I wanted to find out which of 12 crystals of space group P-4m2 had a Grüneisen parameter of 1.65, within 0.04. The candidates were calculated one at a time with PBEsol in VASP. From earlier calculations, the shear modulus of every candidate was already known. These values are listed below.

| candidate | shear modulus (GPa) |
|---|---|
| ZnCdTe2 | 18.1 |
| AlIn3Sb4 | 21.9 |
| Hf2Ni2GeSn | 86.9 |
| Zn4Se3S | 29.8 |
| Mg2Cu2SnSb | 43.0 |
| MgZnSe2 | 19.7 |
| Nb2Fe2SbAs | 93.8 |
| MgZnS2 | 24.1 |
| GeSnPb2 | 16.0 |
| TiAlN2 | 83.4 |
| AlBP2 | 74.5 |
| AlIn3As4 | 28.6 |

The choice was guided by earlier results for crystals of space group P-4m2, in which a higher shear modulus was mostly found together with a larger Grüneisen parameter. The first calculation was for AlIn3Sb4, and the result was 0.56. Because the result was too low, the search turned to a higher shear modulus. Nb2Fe2SbAs, with a shear modulus of 93.8 GPa, gave 1.63. This identified the crystal that had been sought, so no more candidates were checked.